The electron affinity of films that contain indium and a search for a chosen value

Suppose we want a crystal with an electron affinity of 3.31 eV, give or take 0.03 eV, among 9 films that contain indium. We calculate the electron affinity of the candidates one by one with AM05, using SIESTA. Before these calculations, the structures had been relaxed with another method, PBEsol. For each candidate, the band gap is known from previous calculations. These values are collected here.

```
candidate,crystal structure,film,band gap (eV)
In6SbAs3P2(10-10),P31m,19.3 Å,0.7
In2AsN(11-20),P3m1,3.9 Å,1.6
GaIn2As3(100),Imm2,4.2 Å,1.7
AlGaInSb3(100),Imm2,8.9 Å,0.7
GaInSb2(11-20),P3m1,8.9 Å,1.0
GaInSbAs(11-20),P3m1,6.4 Å,0.4
In3SbP2(010),Imm2,12.9 Å,0.6
In5BiSb4(100),Imm2,4.7 Å,1.1
Ga3In2As5(100),C2,18.5 Å,1.0
```

To choose among the candidates, we relied on a trend seen in earlier results for films that contain indium: a larger band gap mostly goes with a smaller electron affinity.

1. We start with Ga3In2As5(100). Its electron affinity is 3.64 eV.
2. That is too high. The next candidate should have a larger band gap, so we choose GaIn2As3(100), with 1.7 eV, and obtain 3.32 eV.

This is the crystal we were looking for, so the search ends here after two runs.